A search of crystals that contain cadmium for a given formation energy

Among 13 crystals that contain cadmium, one is to be found whose formation energy equals -0.5037 eV/atom within a tolerance of 0.0400 eV/atom. The candidates are calculated one after another, with PBEsol in VASP.

Earlier calculations provide the mean nearest-neighbour distance for every candidate, as given in the following table.

| candidate | mean nearest-neighbour distance (Å) |
|---|---|
| ZnCdNi4O8 (F-43m) | 1.954 |
| Cd4Sb2Se (P-6m2) | 2.721 |
| Cd2Ge2AsP3 (C2) | 2.399 |
| MgZnCd2Hg2O6 (Cm) | 2.066 |
| TbGaCd2 (Heusler) | 3.032 |
| CdPbTe2 (Cm) | 3.061 |
| CdAu2GeSe4 (Amm2) | 2.503 |
| BeCd5SeS5 (Cm) | 2.395 |
| Cd4HgSe5 (I-4) | 2.639 |
| Mg2Zn3CdTe6 (P3m1) | 2.683 |
| TiCd (CsCl type) | 2.859 |
| Al2Cd (CdI2 type) | 2.865 |
| Cd6Mo (Fm-3m) | 2.959 |

Earlier results for crystals that contain cadmium show that those with a larger mean nearest-neighbour distance mostly have a higher formation energy. This is used to guide the choice of the next candidate.

The first candidate chosen is MgZnCd2Hg2O6. Its formation energy is calculated as -1.0912 eV/atom. Since the result falls short of the target, the next candidate should have a larger mean nearest-neighbour distance. Cd4HgSe5 is chosen (2.639 Å), and -0.4846 eV/atom is obtained. This crystal is therefore the one sought, and the search is ended.